**Reaching a chosen density in GeSnCS (R3m) by adjusting pressure**

We want to find the pressure at which GeSnCS (R3m) attains a density of 5.50 g/cm³, to within 0.05 g/cm³. This is done with a series of calculations using PET-OMAD-S in UPET 0.3.1. A run is possible at each of 0, 4, 8 and 16 GPa, and these are the only settings we can use.

The search opens with a run at 16 GPa, and the result is 6.18 g/cm³. The result up to this point is too high. It is known that pressure raises the density, so the setting has to be shifted accordingly, and with 4 GPa the calculation gives 5.48 g/cm³. The result is close enough to the target value of 5.50 g/cm³ to fall within the tolerance, and the search is complete after two runs. The runs, interpolated, put the setting for exactly 5.50 g/cm³ at approximately 4.34 GPa.